**Screening crystals of space group P4/mmm that contain oxygen for a chosen density**

Task: find which of 12 crystals of space group P4/mmm that contain oxygen had a density of 8.757 g/cm³, within 0.200 g/cm³. The density was calculated with r2SCAN in GPAW, one candidate at a time.

Known beforehand, the mean atomic mass of each candidate is listed below.

```
candidate	mean atomic mass (u)
SrCaSn2O6	46.11
Ba3Ti2TaO9	55.51
CaTiAl2O6	23.79
Ba2ScNbO6	50.85
La2TiRuO6	52.28
SrHf2PbO6	74.78
Ba2TiTaO6	59.95
Mg5ZnO6	23.57
RbRu2BiO6	59.26
CaTi2PbO6	43.90
LaYAl2O6	37.78
HfSnSO2	72.25
```

Guide for the choice: in earlier results for crystals of space group P4/mmm that contain oxygen, those with a higher mean atomic mass mostly also had a higher density.

The search began with RbRu2BiO6. Result: 8.063 g/cm³.

Below target, so the search went to HfSnSO2, whose mean atomic mass of 72.25 u is higher. Result: 6.952 g/cm³.

Contrary to the guide, HfSnSO2 gave a result further from the target, which showed that the mean atomic mass was not all that counted. Search continued. Since the value was too low, the next candidate needed a higher mean atomic mass. SrHf2PbO6, at 74.78 u, was run and gave 8.829 g/cm³.

The value fell within the tolerance, so the search ended with this crystal.